### Isotopically pure lattice thermal conductivity at 300 K across crystals of space group Imma: progress toward a match

Our aim was to identify, among 9 crystals of space group Imma, a crystal with an isotopically pure lattice thermal conductivity at 300 K of 11.7 W/(m K) to within 0.3 W/(m K). Each candidate's isotopically pure lattice thermal conductivity at 300 K was calculated in turn with PBEsol in the unnamed plane-wave code. The mean atomic mass of every candidate is already known and is listed in the table below.

```json
[
  {"candidate": "PtSnS4", "mean atomic mass (u)": 74},
  {"candidate": "Cd2SnO4", "mean atomic mass (u)": 58},
  {"candidate": "PtSnSe4", "mean atomic mass (u)": 105},
  {"candidate": "GaInCdO4", "mean atomic mass (u)": 52},
  {"candidate": "Ca2SnO4", "mean atomic mass (u)": 38},
  {"candidate": "Mg2SnO4", "mean atomic mass (u)": 33},
  {"candidate": "Zn2SnO4", "mean atomic mass (u)": 45},
  {"candidate": "InGaZnO4", "mean atomic mass (u)": 45},
  {"candidate": "MgGaInO4", "mean atomic mass (u)": 39}
]
```

Since earlier work on crystals of space group Imma found that a higher mean atomic mass usually accompanies a lower isotopically pure lattice thermal conductivity at 300 K, the candidates were chosen with this in mind.

1. We began with InGaZnO4 and obtained an isotopically pure lattice thermal conductivity at 300 K of 13.6 W/(m K).
2. Since the value lay above the target, the next candidate was Cd2SnO4, which has a higher mean atomic mass of 58 u, and its calculation returned 8.4 W/(m K).
3. From a linear estimate based on the last two results we expected the target near a mean atomic mass of 50 u, so we took GaInCdO4, the closest remaining candidate at 52 u, and obtained 11.5 W/(m K).

With this result the sought crystal had been found, and no further candidates were examined.